## Which thickness of a film with (001) faces sets the band gap of NaBF4 (Cmcm) to a given value

Target: band gap of NaBF4 (Cmcm) equal to 8.88 eV within 0.01 eV, varying thickness of a film with (001) faces. Method r2SCAN, code GPAW 26.7.0. The setting can only take the values 3.5, 6.9, 10.4 and 13.8 Å.

The initial calculation at 3.5 Å gives 8.55 eV. Too low at the extreme setting means the remaining settings are all on one side. The next run uses 6.9 Å and returns 8.82 eV.

Not far enough yet, so further along at 10.4 Å. Result: 8.86 eV. Continuing in the same direction to 13.8 Å gives 8.88 eV. The target was 8.88 eV, and this result is within the tolerance, which ends the search.

The table below lists every run from this procedure in the order it was carried out.

| thickness (Å) | band gap (eV) |
|---|---|
| 3.5 | 8.55 |
| 6.9 | 8.82 |
| 10.4 | 8.86 |
| 13.8 | 8.88 |